Among 16 crystals of three elements, one was sought with a mean nearest-neighbour distance of 2.2172 Å, within 0.0400 Å. The optB88-vdW calculations, run in CP2K, took one candidate at a time. Each candidate's mean atomic mass was already available and is listed below.

| candidate | mean atomic mass (u) |
|---|---|
| GeSn3O8 (P2/m) | 46.40 |
| WTeS (R3m) | 114.50 |
| Y4P2S3 (P-6m2) | 57.08 |
| Sr3MgO4 (Pm-3m) | 43.90 |
| Cs2PtBr6 (Fm-3m) | 104.48 |
| Sc3AlN4 (P2_1/m) | 27.23 |
| Pt4Se5S3 (P3m1) | 105.95 |
| Zr2HfN3 (P-3m1) | 67.16 |
| BaBrF (P4/nmm) | 78.74 |
| ZnCd5O6 (P-6m2) | 60.29 |
| Sn3Pb5Se8 (P2/m) | 126.49 |
| TiTaSi (P4/nmm) | 85.63 |
| Rb4SeS (P4/mmm) | 75.48 |
| Cd2TeSe (P-4m2) | 107.85 |
| Ta2CN (P-6m2) | 96.98 |
| In2TeS (Ima2) | 97.32 |

Earlier results for crystals of three elements showed that those with a higher mean atomic mass mostly had a larger mean nearest-neighbour distance, and this guided the choice. The calculation for Zr2HfN3, the first candidate, gave 2.2699 Å. That was too high, so the next candidate had a lower mean atomic mass: ZnCd5O6, with 60.29 u. It gave 2.2179 Å. This crystal met the target, and the search ended there.